The aim of this search is the biaxial strain in the (0001) plane that brings the Fermi velocity of MnTe (NiAs type) to 3.203 ×10⁵ m/s within 0.006 ×10⁵ m/s. All runs use PBEsol in VASP. I have set up calculations at -1.5, -1, -0.5 and 0 % only. Settings between these values are not possible.

My first calculation was at 0 %. The result is 3.270 ×10⁵ m/s. Since the first value, taken at one end of the available settings, was too high, the remaining candidates all lie on a single side. Next comes −1 %, and it gives 3.203 ×10⁵ m/s. Since this is within the tolerance, no further runs were needed.